## Screening crystals that contain tungsten for a target mean nearest-neighbour distance

To find a crystal among 12 crystals that contain tungsten whose mean nearest-neighbour distance equals 2.438 Å within 0.006 Å, we calculated the mean nearest-neighbour distance candidate by candidate using rev-vdW-DF2 in VASP 6.6.1. The table below gives the known mean atomic mass for every candidate.

```
candidate,mean atomic mass (u)
ReWSe4 (P-6m2),114
W4TeSe6S (Cm),114
NbWTe2Se2 (P3m1),115
TiW2Se6 (R-3),99
WMoTe3S (Pmc2_1),116
W2TeSeS2 (P3m1),106
TaWTeSe3 (P3m1),122
Zr2TiWSe8 (P2/m),87
WTeSe (P6_3mc),130
WMoSeS3 (R3m),76
TaW3Se8 (Imm2),114
V2W2Te7Se (P3m1),120
```

Since earlier results for crystals that contain tungsten show that a larger mean nearest-neighbour distance is mostly found where the mean atomic mass is higher, the search was directed accordingly.

We began with TaW3Se8, for which the calculation yields 2.554 Å. This is above the target, so we turned to a crystal with a lower mean atomic mass, namely TiW2Se6 (99 u), which gives 2.543 Å. The value exceeds the target, and we therefore selected WMoSeS3, whose mean atomic mass of 76 u is lower. Its calculation gives 2.437 Å. Its value matches the target of 2.438 Å within the tolerance, so this is the crystal that was sought.